This section describes a search for the biaxial strain in the (0001) plane that brings the volume per atom of Bi2Te3 (R-3m) to 33.339 Å³, within a tolerance of 0.050 Å³. All runs used PBE+D3(BJ) in Quantum ESPRESSO. Runs could be performed only at -1.5, -0.75, 0, +0.75 and +1.5 %.

We started at 0 %, which gives 33.446 Å³. Our value is too high. We know that stretching a crystal usually gives it more volume, so the next setting to try is -1.5 %, and it yields 32.953 Å³.

The values at -1.5 % and 0 % lie on either side of the target, so we tried -0.75 %, which lies between them, and obtained 33.195 Å³. The target of 33.339 Å³ lies between the results for the neighbouring settings -0.75 % and 0 %, but neither result is within the tolerance. The closest is 0 %, with 33.446 Å³. A straight line between the two results reaches the target at about -0.32 %.